The pressure at which the minimum direct gap of Mg2ZnCdO4 (P4/mmm) comes to 3.57 eV, within 0.03 eV, is sought. Calculations were performed with r2SCAN in GPAW 26.7.0. The structures used here were obtained beforehand by relaxation with PBEsol. No settings other than 0, 3, 6 and 12 GPa were considered in the calculations.

The value obtained in the first run, at 0 GPa, is 3.03 eV. A value that was too low was obtained in the first run, which used one of the two extreme settings. The remaining candidates all lay on one side, and 6 GPa was taken next. The result was 3.31 eV. The target is estimated at about 11.6 GPa by a straight line through the two latest runs. The nearest setting that can be used is 12 GPa, and it gives 3.57 eV. The target 3.57 eV is thereby reached within the tolerance, and no further runs were made.